Here we search for the biaxial strain in the (001) plane that gives Mg2C3 (Pnnm) a band gap of 2.201 eV, within 0.020 eV, using LMBJ in VASP. All structures had first been relaxed with a separate method, HSE06. The choice is limited to -2, -1, 0, +1 and +2 %, the only settings at which runs can be made.

At 0 %, the first result is 2.424 eV. The result lies above the target. A second run at -1 % shows which way to go: it gives 2.534 eV. From the last two runs, a linear estimate puts the target at about +2.0 %. At +2 %, the nearest available setting, the result is 2.212 eV. That is close enough to 2.201 eV, so we stop.